Among 14 point defects in crystals that contain hafnium, we want the one whose change in volume per atom lies within 0.2 % of 5.0 %. We calculate the change in volume per atom for one candidate at a time with PBEsol, using the unnamed code.

From earlier calculations, the distance to the site's neighbours of each candidate is already known:

```
candidate   crystal structure                      defect  mean distance to neighbours (Å)
Zr2Hf2CN3                 R3m   S-doped, cell of 32 atoms                             2.47
Zr2HfTiO8                  P2   N-doped, cell of 48 atoms                             2.07
ZrHfTi2O8                  Cm   V-doped, cell of 36 atoms                             1.94
ZrHfSi2O8               I-4m2   B-doped, cell of 48 atoms                             1.49
Hf3GaC                   Cmcm                    8.33% Mn                             2.08
HfWN2                   P-6m2  Mo-doped, cell of 36 atoms                             2.16
ZrHfTiN3                 Imm2   B-doped, cell of 30 atoms                             2.24
HfNbCN                    R3m  Cl-doped, cell of 28 atoms                             2.52
HfTiCN                   R-3m                     12.5% B                             2.24
ZrHfN2                     Pm   O-doped, cell of 24 atoms                             2.32
Sr6HfO8                 Fm-3m                    6.25% Br                             2.76
HfCoNiSi2                C2/m  Zn-doped, cell of 30 atoms                             2.34
Hf2Ta3NbC6                 Pm   B-doped, cell of 24 atoms                             2.28
HfB2                   P6/mmm   S-doped, cell of 54 atoms                             1.98
```

Among point defects in crystals that contain hafnium, a larger distance to the site's neighbours has mostly gone with a larger change in volume per atom in earlier results, and this guides which candidate to try next. We start with S-doped HfB2. It gives 1.1 %. To bring the value up toward the target, we try a larger distance to the site's neighbours. Cl-doped HfNbCN, at 2.52 Å, gives 3.3 %. Since the value is too low, the next choice is Sr6HfO8 with 6.25% Br, whose distance to the site's neighbours of 2.76 Å is larger. It yields 5.0 %. That meets the requirement, and this crystal is the one the search was after. The search took three runs.